Aim: find the strain along [11-20] under uniaxial stress at which Y3AlO6 (R3) has a minimum direct gap of 4.746 eV, within 0.009 eV. Method: PBEsol, run in Quantum ESPRESSO. The choice is restricted to -3.6, -2.4, -1.2 and 0 %.

At 0 %, the first calculation gives 4.672 eV. -1.2 % comes next and gives 4.746 eV. The opening run, made at the end of the range, came out too low, which left only one direction to search. That meets the target of 4.746 eV within the tolerance, so no further runs are needed.